We search 13 crystals of space group Pmmn for one with a band gap of 0.4 eV, within 0.1 eV. Each candidate is calculated separately with HSE06@PBE in GPAW 26.7.0. Geometries were taken from an earlier relaxation with r2SCAN.

The table lists the known mean atomic mass of every candidate.

| candidate | mean atomic mass (u) |
|---|---|
| BaSrO4 | 48.16 |
| RbAlF4 | 31.41 |
| SiGe2SnO8 | 35.00 |
| K3AuGe4 | 75.60 |
| RbNaO2 | 35.11 |
| Nb2O5 | 37.97 |
| NaSbSe2 | 75.67 |
| K3AuSi4 | 53.33 |
| CsRbO2 | 62.59 |
| Mg2SeS | 39.91 |
| Ta2O5 | 63.13 |
| LiSbSe2 | 71.66 |
| MgSnO2 | 43.75 |

Among crystals of space group Pmmn, mean atomic mass and band gap mostly move in opposite directions: a higher mean atomic mass tends to mean a smaller band gap. This guides our choice. For K3AuGe4, the first candidate, the band gap is 1.2 eV. The value is above the target. We move to a higher mean atomic mass and try NaSbSe2 (75.67 u), which gives 0.4 eV. This is the crystal we wanted. We stop here.